## Screening crystals that contain gallium by transverse speed of sound

Question: which of 10 crystals that contain gallium has a transverse speed of sound of 2.63 km/s, within 0.09 km/s? We calculate the transverse speed of sound with PET-MAD-S 1.6+D3(BJ) in UPET, one candidate at a time.

Known volumes per atom of the candidates, from earlier calculations:

```
candidate                 volume per atom (Å³)
GaInAs2 (Amm2)                            25.1
GaAlAs2 (P3m1)                            22.5
Al3GaIn2N6 (P31c)                         12.1
GaInAg2S4 (I-4)                           22.6
Al4GaAs5 (Cm)                             22.6
Ga4SbAs2P (Cm)                            23.2
AlGaB2N4 (Amm2)                            8.1
Al2Ga2InP5 (Cm)                           21.0
Ga3CuAsPTe2 (I2_12_12_1)                  23.9
GaIn5Sb4P2 (Cm)                           30.2
```

Earlier results on crystals that contain gallium link the two properties. Where the volume per atom is larger, the transverse speed of sound is mostly lower, and this guides which candidate to try.

1. The first crystal calculated is Al2Ga2InP5. Result: 3.50 km/s.
2. Above target. Next is GaInAs2, with a larger volume per atom of 25.1 Å³. Result: 2.43 km/s.
3. A linear estimate puts the required volume per atom at about 24.3 Å³. Among the remaining crystals Ga3CuAsPTe2, at 23.9 Å³, is nearest. Its result is 2.50 km/s.
4. Since that is too low, we pick a crystal with a smaller volume per atom, namely Ga4SbAs2P at 23.2 Å³. It gives 2.77 km/s.

After four runs, the search ends without a match. The rule behind the search, together with the results, puts the volume per atom of the wanted crystal between 23.2 Å³ and 23.9 Å³, and no candidate we have not yet tried lies in that interval. The nearest result was for Ga3CuAsPTe2, with 2.50 km/s.